This problem asks for the biaxial strain in the (110) plane that brings the volume per atom of BaTiO3 (P4mm) to 12.625 Å³, within 0.050 Å³. Each run is a PET-OMAD-S calculation in UPET 0.3.1. Only the settings -2.4, -1.2, 0, +1.2 and +2.4 % are available for the runs.

The first run, at 0 %, gives 12.740 Å³. It is known that stretching a crystal usually gives it more volume. As the value so far is too high, the next setting lies on the side this indicates, and the run at −2.4 % gives 12.286 Å³. The target falls between the values obtained at −2.4 % and at 0 %. A run at −1.2 %, between these settings, gives 12.508 Å³. Neither −1.2 % nor 0 % gives a result within the tolerance, although the target of 12.625 Å³ lies between them and they are neighbours among the available settings. The nearer one is 0 %, with 12.740 Å³. By linear interpolation, the target would be reached at about −0.6 %.